# Volume per atom among crystals that contain silicon

Task: among 11 crystals that contain silicon, find one with a volume per atom of 12.550 Å³, within 0.300 Å³. Each candidate is calculated in turn with MACE-MPA-0 in MACE.

Known values of the mean atomic mass for all candidates:

```
candidate	structure	mean atomic mass (u)
RhSi	Pnma	65.50
Si6GeSn2C7	Imm2	35.16
NiSi	zinc blende	43.39
MgSiO3	P2_1/c	20.08
Si5C3	Amm2	22.06
TiSi2GeN4O2	P1	26.47
SiGe4Sn3	R3	84.34
Ni4Si3Ge	P2_1	48.96
Ni3Pd3Si2Ge	P-6	69.35
Ti8Si5Ge3	Pm	46.33
Y2AlSi2	Immm	52.19
```

For crystals that contain silicon, those with a higher mean atomic mass mostly have a larger volume per atom. This guides the choice.

First candidate: RhSi. Result: 14.006 Å³.

The value is too high. A lower mean atomic mass should help, so we try Y2AlSi2 (52.19 u). It gives 20.392 Å³.

Y2AlSi2 went the wrong way, against the rule of thumb. The mean atomic mass alone does not decide the result. We continue. To bring the value down, we go to a lower mean atomic mass. The candidate MgSiO3, at 20.08 u, gives 10.835 Å³.

Linear estimate for the mean atomic mass: about 25.84 u. Nearest remaining candidate: TiSi2GeN4O2, with 26.47 u. Result: 13.492 Å³.

A linear estimate from the last two results gives a mean atomic mass of about 24.20 u. The closest remaining candidate is Si5C3 (22.06 u). Its result is 12.647 Å³.

The result meets 12.550 Å³. This is the crystal we sought, found after five runs.